## Reaching a set density of states near the Fermi level in AlCo (CsCl type) by changing the thickness of a film with (110) faces

Target: a density of states near the Fermi level of 0.88 states/eV per atom for AlCo (CsCl type), with a tolerance of 0.02 states/eV per atom. We vary the thickness of a film with (110) faces and calculate each case with PBEsol in GPAW 26.7.0. Any run has to use one of 6, 8, 10 and 12 Å. Settings in between are not available.

Run one, at 8 Å: 0.73 states/eV per atom. The value falls short, but one run gives no direction. At 12 Å we get 0.51 states/eV per atom. We stepped the wrong way, so we turn around to 6 Å. The result is 0.88 states/eV per atom. The result matches 0.88 states/eV per atom within the tolerance, which ends the search after three runs.